**Matching a wanted band gap within crystals of space group I-4**

Which of 16 crystals of space group I-4 has a band gap of 4.1 eV, within 0.2 eV? The band gap is calculated with PBE in Quantum ESPRESSO, one candidate at a time. The crystal structures had been relaxed with PBEsol before these calculations.

We already know the mean atomic mass of every candidate. The values are listed here.

| candidate | mean atomic mass (u) |
|---|---|
| Zr2SiGeO8 | 34.3 |
| Cd4HgS5 | 81.1 |
| CdSO4 | 34.7 |
| CdCu2SiSe4 | 72.9 |
| MgSO4 | 20.1 |
| SrCaSnPbO6 | 55.0 |
| LiIn2CuTe4 | 101.3 |
| CdAu2SiSe4 | 106.3 |
| Hf2SiGeO8 | 48.8 |
| GaNO4 | 24.6 |
| Y2WSiO8 | 43.1 |
| AlInCdTe4 | 109.2 |
| GaInCu2Se4 | 78.4 |
| ZnCd2HgTe4 | 125.1 |
| Ga2CdSe4 | 81.1 |
| Ga5Sb4N | 85.0 |

For crystals of space group I-4, a higher mean atomic mass mostly goes with a smaller band gap. The search uses this trend to pick candidates. We start with Cd4HgS5. The calculated band gap is 0.8 eV. Too low. The next candidate should have a lower mean atomic mass. GaNO4, at 24.6 u, gives 4.4 eV. The last two results suggest, on a straight line, a mean atomic mass of about 29.3 u. So Zr2SiGeO8 comes next, with 34.3 u. It gives 4.2 eV. The crystal matches the target within the tolerance. The search ends.